Target: a volume per atom of 8.9 Å³, within 0.6 Å³, from a pool of 11 crystals that contain zirconium. Each run covers one candidate, using PBE in VASP 6.6.1.

Below, every candidate appears with its known mean atomic mass.

```
candidate	structure	mean atomic mass (u)
ZrH6	Pm-3m	13.90
ZrHf2Ge2	P6_3/mmc	118.69
ZrC	wurtzite	51.62
ZrB3Se2	R-3m	46.93
ZrSnTe4	F-43m	120.06
ZrB2	P1	37.61
Zr2S3	P4/mmm	55.73
ZrSi6	P6/mmm	37.10
ZrB4C	Amm2	24.41
Zr2S3	Cm	55.73
Zr3AlN3	P1	48.95
```

Among crystals that contain zirconium, a higher mean atomic mass has mostly gone with a larger volume per atom in earlier results, and the search uses this as a guide.

We start with ZrB2, which gives 10.3 Å³.

Too high. Moving to a lower mean atomic mass, we try ZrB4C (24.41 u) and get 8.8 Å³.

With this result, the crystal that was looked for is found after two runs.